Crystals that contain selenium: selection by band gap

This search looks for a crystal among 10 crystals that contain selenium whose band gap comes to 1.48 eV, to within 0.06 eV. Each is calculated in turn with LDA in GPAW 26.7.0. Known mean atomic mass for each candidate:

| candidate | structure | mean atomic mass (u) |
|---|---|---|
| Ga4SeS3 | P3m1 | 56.8 |
| GaBiSeO6 | P312 | 50.4 |
| CuBSe2 | I-42d | 58.1 |
| WSeS | P6_3mc | 98.3 |
| Hg3Te2Se | P3m1 | 156.0 |
| ZnBeTeSe | R3m | 70.2 |
| YNbSe4 | P-6m2 | 82.9 |
| Zn2SnTeSe2 | I4/mmm | 89.2 |
| CoCu2SnSe4 | Fmm2 | 77.6 |
| MgPbTeSe | R3m | 109.5 |

For crystals that contain selenium, a higher mean atomic mass has mostly gone with a smaller band gap in earlier results. That trend steers the selection.

1. Starting point Ga4SeS3, result 1.24 eV.
2. This lies below the target. A crystal with a lower mean atomic mass is tried next: GaBiSeO6, at 50.4 u. The result is 1.51 eV.

That matches the target of 1.48 eV, so this crystal is the answer. Search closed after two runs.